Finding the biaxial strain in the (110) plane that gives AlIn2As3 (I-4m2) a target density

The task is to find the biaxial strain in the (110) plane at which AlIn2As3 (I-4m2) has a density of 5.092 g/cm³, within 0.010 g/cm³. Calculations with r2SCAN in VASP 6.6.1 provide the answer. You can run the calculation only at -3.6, -2.4, -1.2 and 0 %.

You start at 0 % and obtain 5.036 g/cm³.
So far the result is too low. We know that stretching a crystal usually lowers its density. This tells us which side to search, and the next run uses -1.2 %, which gives 5.096 g/cm³.
This lies within the tolerance, so the search stops.